The task is to find the biaxial strain in the (11-20) plane at which CdZnS2 (P3m1) has a band gap of 2.057 eV, to within 0.030 eV. The calculations use HSE06@PBE in GPAW. The crystal structures used here had been relaxed beforehand with PBEsol. Only the following settings are available for runs: 0, +1.5, +3 and +4.5 %.

A first calculation at +4.5 % yields 1.868 eV. An initial calculation at the limit of the range gave a value below the target. Only settings in one direction are therefore left, and +1.5 % follows with 2.235 eV. If the value changes linearly, the target lies at about +3.0 %. So we take +3 %, the nearest setting, and find 2.055 eV. We have reached the target of 2.057 eV within the tolerance, which ends the search.

The runs discussed so far are summarised below, in the sequence in which they were performed.

| strain (%) | band gap (eV) |
|---|---|
| 4.5 | 1.868 |
| 1.5 | 2.235 |
| 3 | 2.055 |